We search 12 crystals of the CsCl type that contain ruthenium for a maximum zone-centre phonon frequency without LO shift of 114.59 cm⁻¹, within 5.00 cm⁻¹. Each candidate is calculated in turn with MACE-MPA-0 in MACE 0.3.16.

The table below gives the known mean atomic mass of each candidate.

| candidate | mean atomic mass (u) |
|---|---|
| HfRu | 140 |
| TaRu | 141 |
| VRu | 76 |
| RuSi | 65 |
| NbRu | 97 |
| FeRu | 78 |
| CoRu | 80 |
| TiRu | 74 |
| GaRu | 85 |
| ScRu | 73 |
| ZrRu | 96 |
| AlRu | 64 |

Among crystals of the CsCl type that contain ruthenium, earlier results link a higher mean atomic mass to a lower maximum zone-centre phonon frequency without LO shift in most cases. This guides the search. The search begins with GaRu, which gives a maximum zone-centre phonon frequency without LO shift of 178.77 cm⁻¹. This lies above the target. We therefore try NbRu, whose mean atomic mass is higher, at 97 u. Its result is 115.31 cm⁻¹. This is the crystal that was looked for. The search took two runs.